# Setting pressure to reach a given mean nearest-neighbour distance in Sb2TeSe2 (R-3m)

Search over pressure for Sb2TeSe2 (R-3m). Goal: mean nearest-neighbour distance = 2.875 Å within 0.001 Å. Runs: PBEsol+D3(BJ), SIESTA. Runs are available only at 0, 0.5, 1 and 2 GPa.

Run 1, at 0 GPa: 2.880 Å.
0.5 GPa was chosen next because pressure usually brings the atoms closer together and the value so far is too high. It gives 2.875 Å.
The result is close enough to 2.875 Å. Search ends.